The task is to find which of 10 crystals of space group R-3m has a longitudinal speed of sound of 3.550 km/s, within 0.300 km/s. We shall calculate the longitudinal speed of sound with LDA in Quantum ESPRESSO, taking one candidate after another. Earlier calculations give the volume per atom for every candidate, as shown here.

| candidate | volume per atom (Å³) |
|---|---|
| Ca2PBr | 24.9 |
| Hf2VB6 | 9.0 |
| LiSbTe2 | 26.5 |
| Ca2PI | 27.3 |
| ScZr2B6 | 9.8 |
| Sc2ZrB6 | 9.7 |
| Ca2PCl | 23.3 |
| ScInN2 | 11.5 |
| Al2AsP | 16.7 |
| Ba2AsCl | 33.7 |

A helpful pattern from earlier results on crystals of space group R-3m is that a larger volume per atom usually comes with a lower longitudinal speed of sound. We follow it when choosing.

We start with Ca2PI, whose longitudinal speed of sound comes out as 4.572 km/s.

Too high. Following the rule of thumb, we move to a larger volume per atom and try Ba2AsCl (33.7 Å³), which gives 3.477 km/s.

This is within the tolerance, so this crystal is the one we were looking for.